The aim is to find the pressure at which the band gap of La2YAl3O9 (Cmmm) reaches 5.763 eV, within 0.008 eV. This is determined by a series of PBE0@PBE calculations in GPAW 26.7.0. The geometries were taken from an earlier relaxation with PBEsol. Within this study, a crystal can be evaluated at 0, 3, 6 and 12 GPa only.

At 3 GPa, the initial calculation yields 5.718 eV. This is below the target, and a single run does not show in which direction to move. A second run is therefore made at 12 GPa, giving 5.777 eV.

With the target bracketed by the runs at 3 GPa and 12 GPa, the calculation is repeated at 6 GPa, which lies in between, and gives 5.739 eV. The search ends without a setting that satisfies the tolerance. Between the neighbouring settings 6 GPa and 12 GPa the result passes the target of 5.763 eV, but neither is close enough. The best available is 12 GPa, at 5.777 eV. Linear interpolation places the target at about 9.8 GPa.